The task: find the pressure at which WMoO6 (P4/mmm) has a lattice parameter c of 7.58 Å, to within 0.01 Å. Each run is a PET-OMat-S calculation in UPET 0.3.1. The choice is limited to 0, 4, 8 and 12 GPa, the only settings at which runs can be made.

The first run, at 0 GPa, gives 7.67 Å. The value is too high. Since pressure usually shortens the lattice parameters, the next setting to try is 8 GPa, which gives 7.58 Å. That is close enough to 7.58 Å, so we stop.